Lattice parameter a of HfTiN2 (P4/mmm) as a function of pressure

The question is which pressure brings the lattice parameter a of HfTiN2 (P4/mmm) to 3.086 Å, with a tolerance of 0.001 Å. It is answered with PBEsol calculations in SIESTA. Only the following settings can be computed: 0, 2, 4 and 6 GPa.

Starting at 0 GPa, the result is 3.103 Å. The next run uses 4 GPa and gives 3.088 Å. It was chosen because the value so far is too high and pressure usually shortens the lattice parameters. The change was in the right direction but too small. A run further on, at 6 GPa, gives 3.082 Å. No setting meets the target. 4 GPa and 6 GPa are neighbouring settings whose results bracket 3.086 Å, but neither lies within the tolerance. The closer one is 4 GPa, with 3.088 Å. A straight line between the two results reaches 3.086 Å at about 4.7 GPa.

The table lists the runs above in the sequence in which they were made.

```
pressure (GPa)  a (Å)
0               3.103
4               3.088
6               3.082
```